At what pressure does the lattice parameter a of In5As2P3 (R3m) come to 4.2508 Å, give or take 0.0060 Å? This search answers the question with GFN1-xTB calculations run in tblite. Runs are available at 0, 1.5, 3 and 6 GPa and at no other settings.

A first calculation at 6 GPa returns 4.1368 Å. The value obtained so far is too low. Since pressure usually shortens the lattice parameters, the next run uses 3 GPa, which gives 4.1863 Å.

The linear estimate from the last two runs is about −0.9 GPa. The nearest setting we can use is 0 GPa, and it gives 4.2477 Å. The result is close enough to the target of 4.2508 Å, and no further runs are needed.